This search looked for the biaxial strain in the (001) plane at which Co3NiSi8 (C2/m) had an in-plane stress of 1.6 GPa, within 0.3 GPa. All runs used PBEsol in VASP. Runs could be carried out only at -1, -0.5, +0.5 and +1 %.

The first run, at −1 %, gave −2.7 GPa.

The value at that point was too low. Since more stretching needs more tensile stress, the next run used +0.5 %, which gave 1.4 GPa.

This met the requirement, and no further runs were made.